I searched for the pressure that gave Pt3Sn (Cu3Au type) a Fermi velocity of 3.05 ×10⁵ m/s within 0.01 ×10⁵ m/s, calculating each setting with PBE in CP2K 2026.2. Runs were possible at 0, 2, 4 and 6 GPa and at no other settings.

Starting at 0 GPa, I got 2.98 ×10⁵ m/s. The result from the first run, made at an end setting, was too low. Because no setting existed past that end, the search could only continue in one direction, and 4 GPa gave 3.05 ×10⁵ m/s. The result was within the tolerance, which ended the search after two runs.